### Searching crystals that contain carbon for a given density

Find, among 15 crystals that contain carbon, one with a density of 6.072 g/cm³ within 0.300 g/cm³. Each candidate is calculated in turn with PBE in VASP.

The candidates, with their known mean atomic mass:

```
candidate  structure  mean atomic mass (u)
Ta4GeC3        P-43m                 104.1
TiTa2NbC4       P2/m                  68.8
ReBC          P6_3mc                  69.7
TaNbC2          P3m1                  74.5
TaSi2C3         P3m1                  45.5
Si3Pb2C5          C2                  55.9
Si4SnC5         P3m1                  29.1
NbV2CN2           Pm                  39.1
TaMoCN          P3m1                  75.7
PrRu3C2       P6/mmm                  78.0
YFeNi4C8       F-43m                  34.0
Hf3TaC4       P4/mmm                  95.6
Hf4Cr2CN       P-3m1                 105.5
TaSi2Ge2C       P3m1                  65.7
TaNb5C5           Cm                  64.1
```

For crystals that contain carbon, earlier results show that those with a higher mean atomic mass mostly have a higher density, so the choice follows mean atomic mass.

The search begins with Si4SnC5, giving 4.166 g/cm³.

Too low, so the next pick has a higher mean atomic mass: NbV2CN2, 39.1 u, giving 6.251 g/cm³.

This is the one looked for. It agrees with 6.072 g/cm³ within the tolerance.